**Finding the right pressure for a chosen mean nearest-neighbour distance in Si5Ge2Sn3 (R3m)**

At which pressure does the mean nearest-neighbour distance of Si5Ge2Sn3 (R3m) reach 2.40 Å, give or take 0.01 Å? Calculations with PBEsol in VASP 6.6.1 can answer that. Only 0, 1.5, 3 and 6 GPa are available as settings for the runs.

At 0 GPa, the first calculation comes out at 2.46 Å. With the current value too high, we can use a simple physical fact. Pressure usually brings the atoms closer together. Following this, the search moves to 1.5 GPa and obtains 2.44 Å.

The result moved toward the target without reaching it. A run further on, at 3 GPa, gives 2.43 Å. The last two runs, joined by a straight line, reach the target at roughly 7.5 GPa. So the next run is at 6 GPa, the nearest setting available, giving 2.40 Å. With this result inside the tolerance, the search is complete after four runs.

For reference, here are all the runs, in the order they were carried out.

```
pressure (GPa)  mean nearest-neighbour distance (Å)
0                                              2.46
1.5                                            2.44
3                                              2.43
6                                              2.40
```